Here the aim is to adjust the strain along [010] under uniaxial stress until the uniaxial stress of TiGe2 (Fddd) comes within 0.800 GPa of −4.673 GPa. Each run is a calculation with PBEsol in GPAW 26.7.0. It should be kept in mind that runs are possible at -3, -1.5, +1.5 and +3 % and at no other settings.

Our starting point is −3 %, which gives −8.891 GPa. Our result is too low, and we use what is known to decide the next step. As more stretching needs more tensile stress, the appropriate setting is +1.5 %. With it we obtain 3.528 GPa. A linear estimate from the last two runs places the target near −1.5 %. The closest setting we can use is −1.5 %, and there the result is −4.123 GPa. The result meets the target of −4.673 GPa within the tolerance, and no further runs are needed.